Here is the question. Which of these 12 aluminium-doped crystals has a substitution energy of -0.97 eV, within 0.09 eV? We calculate the substitution energy one candidate at a time, with PBEsol in the unnamed plane-wave code. The table below lists the change in volume per atom for each candidate. These values come from earlier calculations.

```
candidate,crystal structure,defect,change in volume (%)
InP,rock salt,"Al-doped, cell of 32 atoms",-1.231
Sr2Ni2SiGe,Pmm2,"Al-doped, cell of 24 atoms",0.691
CsEuSi4,Pmmm,"Al-doped, cell of 24 atoms",0.726
Th2Sn3Bi3,R-3m,"Al-doped, cell of 32 atoms",-0.660
FeCo2Ge,Heusler,"Al-doped, cell of 32 atoms",-0.094
FeCoNiPt,Pmmm,"Al-doped, cell of 32 atoms",0.605
InCuTe2,I-42d,"Al-doped, cell of 32 atoms",-1.193
Co3NiSi8,C2/m,"Al-doped, cell of 36 atoms",0.643
CoSi2,fluorite,"Al-doped, cell of 24 atoms",0.997
GaAg3,Cu3Au type,"Al-doped, cell of 32 atoms",-0.188
Re3MoTe4S4,R3m,"Al-doped, cell of 48 atoms",1.440
InCuO2,R-3m,"Al-doped, cell of 28 atoms",-4.290
```

Here is a rule of thumb for aluminium-doped crystals. When the change in volume per atom is larger, the substitution energy is mostly higher, too. Earlier results support this, and we use it to choose. Take Al-doped FeCoNiPt first. It gives -1.48 eV. The value is below the target. Next comes a crystal with a larger change in volume per atom: Al-doped Re3MoTe4S4, at 1.440 %. Its result is 1.44 eV. Fit a line through the two latest results. It suggests a change in volume per atom of roughly 0.751 %. Among the rest, Al-doped CsEuSi4 is closest with 0.726 %. That gives 0.61 eV. That is too high. So we want a crystal whose change in volume per atom is smaller. We take Al-doped Co3NiSi8, with a change in volume per atom of 0.643 %. It gives 0.16 eV. Here is where the search ends. The results so far, together with the rule we searched by, put the wanted crystal at a change in volume per atom between 0.605 % and 0.643 %. None of the untried candidates falls in that window. The closest we got was Al-doped FeCoNiPt, at -1.48 eV. That took four runs in total.